Among 14 crystals of space group R3m, one with a density of 4.531 g/cm³ (tolerance 0.300 g/cm³) is sought. The density is calculated candidate by candidate using PET-OMAD-S in UPET.

The mean atomic mass of each candidate is already known and is listed below.

```
candidate	mean atomic mass (u)
Ga2In5As7	88.43
Zn3Pt3Ge2	115.83
AlInCdO4	45.46
SrZrPd2Bi2	134.94
Zn4HgTe2SeS2	86.04
VGaGeC	51.33
Pb4Te3Se	161.32
Al4GaSb5	78.65
ScAl2Ga2N5	30.84
Mg4SnTe4Se	80.53
HfTaC2	95.87
Sc2TeSeO	62.50
SrZrO3	45.37
Zr2TaNb2N5	61.92
```

Earlier results for crystals of space group R3m show that those with a higher mean atomic mass mostly have a higher density, which guides the choice of candidate.

1. The search starts with SrZrPd2Bi2, which gives 9.050 g/cm³.
2. This is too high, so a crystal with a lower mean atomic mass is tried next: Sc2TeSeO, whose mean atomic mass is 62.50 u. It gives 5.457 g/cm³.
3. The last two results, joined by a straight line, reach the target at a mean atomic mass of approximately 43.83 u. The next candidate is therefore SrZrO3 (45.37 u), giving 5.330 g/cm³.
4. Since this lies above the target, the next candidate is ScAl2Ga2N5, with a lower mean atomic mass of 30.84 u. It gives 4.428 g/cm³.

With this result the crystal sought has been found, and the search ends.